# Screening of crystals that contain tellurium for a target density

Among 12 crystals that contain tellurium, a crystal with a density of 7.625 g/cm³, within 0.100 g/cm³, is sought. Candidates are calculated one after the other with PET-OMat-S in UPET.

The table below lists the known mean atomic mass of each candidate.

```
candidate       structure  mean atomic mass (u)
KInTe2             I4/mcm                 102.3
CdHgTeS              P3m1                 118.2
CdPb2Te2Se           I4mm                 143.5
Zn3Cd3Te2Se2S2         Pc                  84.2
Zr12MnNiTe4         P-62m                  95.5
Pb4TeSeS2            P2/m                 137.4
Zn4Be2TeSe3S2          Cm                  59.0
LiSbTe2              Imma                  96.0
SnPb3Te2S2         P4/mmm                 132.5
Mg8Te2Se3S3          P3m1                  48.9
Sn3TeSeS             P3m1                  99.1
KCuTeN2             P-4m2                  51.7
```

Earlier results for crystals that contain tellurium show that those with a higher mean atomic mass mostly have a higher density. This trend is used to guide the choice of candidates.

A first calculation was made for Mg8Te2Se3S3, giving 2.996 g/cm³.

The value is too low. The search moves to a higher mean atomic mass. For CdPb2Te2Se, with 143.5 u, the result is 7.579 g/cm³.

This is the crystal that was looked for, and no further candidates are examined. In total, two runs were required.